12 crystals that contain phosphorus are candidates. Target minimum direct gap: 1.80 eV, within 0.07 eV. Each is calculated in turn with rev-vdW-DF2 in Quantum ESPRESSO. Structures were relaxed beforehand with PBE.

The candidates, with mean atomic mass as already known:

| candidate | mean atomic mass (u) |
|---|---|
| InPS3 (Immm) | 48 |
| AlIn2SbP2 (I-4m2) | 73 |
| Cu4SnP10 (R3m) | 46 |
| B2PN (P3m1) | 17 |
| ZnGeAsP (I2_12_12_1) | 61 |
| NaPS3 (C2/m) | 30 |
| KPS3 (C2/m) | 33 |
| LiPS3 (C2/m) | 27 |
| Al3InP4 (P-43m) | 40 |
| AgPS3 (C2/m) | 47 |
| SrMg2P2 (P-3m1) | 40 |
| Li3P (P6_3/mmc) | 13 |

Among crystals that contain phosphorus, a higher mean atomic mass has mostly gone with a smaller minimum direct gap in earlier results. The choice follows this. First candidate: ZnGeAsP, minimum direct gap 0.39 eV. That is too low, so the next candidate has a lower mean atomic mass: LiPS3, with 27 u. It gives 2.07 eV. The last two results, joined by a straight line, reach the target at a mean atomic mass of approximately 32 u. The next candidate is therefore KPS3 (33 u), giving 1.80 eV. That meets the target. The search ends with this crystal after three runs.